Our aim is a crystal with an effective electron mass of 0.826 mₑ, within 0.020 mₑ, among 8 single layers. We calculate candidates one after the other with vdW-DF-C09 in SIESTA. The following table collects the band gap of the candidates from earlier calculations.

| candidate | band gap (eV) |
|---|---|
| In2SbI | 1.038 |
| InS | 2.033 |
| TiSeS | 0.412 |
| In2SbBr | 1.115 |
| In2SbF | 0.727 |
| CrClO | 0.608 |
| In2SeS | 1.820 |
| In2SbCl | 1.090 |

Earlier results for single layers show that those with a larger band gap mostly have a smaller effective electron mass, and this guides the choice. First we calculate In2SeS and obtain 0.215 mₑ. The last value lies below the target, so the next candidate needs a smaller band gap. We choose In2SbF (0.727 eV), which gives 0.046 mₑ. The result for In2SbF moves away from the target, against the rule of thumb, so band gap does not decide everything. We continue the search. We are below the target and move to a smaller band gap: TiSeS, at 0.412 eV, yields 0.830 mₑ. This is the crystal in question, and the search ends after three runs.